**Pressure as a means of fixing the minimum direct gap of KYSn2O6 (Amm2)**

Target: a minimum direct gap of 3.23 eV ± 0.03 eV for KYSn2O6 (Amm2). Parameter varied: pressure. Method: r2SCAN, VASP. The available settings are limited to 0, 2.5, 5 and 7.5 GPa, and each run uses one of these.

At 0 GPa the first result is 3.05 eV. Since the result at the extreme setting was already too low, the search continues on the one remaining side with 5 GPa, which gives 3.44 eV. The last two runs, joined by a straight line, place the target at about 2.3 GPa. At 2.5 GPa, the nearest setting available, the result is 3.25 eV. This is within the tolerance, and the search ends.

The following table lists the runs in full, in the order in which they were done.

| pressure (GPa) | minimum direct gap (eV) |
|---|---|
| 0 | 3.05 |
| 5 | 3.44 |
| 2.5 | 3.25 |